A screen of crystals that contain tin for a given band gap

Target: a band gap of 4.417 eV ± 0.200 eV, sought among 13 crystals that contain tin. Each candidate is a separate HSEsol calculation in VASP 6.6.1. Geometry relaxation was done separately with PBEsol, and the resulting structures were used as they stood. Known values of mean atomic mass for all candidates:

```
candidate      structure  mean atomic mass (u)
BaSnP2O8            C2/m                 37.16
Ba3SnO             Pm-3m                109.34
CdCu4HgSn2Te8       Amm2                114.09
Si5GeSnC5             Cm                 32.65
Si5Sn2C             Cmm2                 48.73
Cs4SnTeS3            R3m                 97.13
BaSn2S3             Cmcm                 78.49
GeSnO4              Pmmm                 42.56
Sr2ZrSnO6         P4/mmm                 48.12
SnTe           rock salt                123.16
CaSnO2              P4mm                 47.70
Si2Ge3Sn            Imm2                 65.46
ZrHfSn2O8             Pm                 52.93
```

Among crystals that contain tin, a higher mean atomic mass has mostly gone with a smaller band gap in earlier results. The search used this as a guide. The search begins with Sr2ZrSnO6, whose band gap comes out at 5.359 eV. As the result exceeds the target, the next candidate has a higher mean atomic mass. Si2Ge3Sn (65.46 u) yields 0.788 eV. Draw a straight line through the last two results. It reaches the target near a mean atomic mass of 51.69 u. The closest remaining candidate is ZrHfSn2O8 (52.93 u), and it gives 4.324 eV. As this is close enough to the target of 4.417 eV, no further crystals were examined.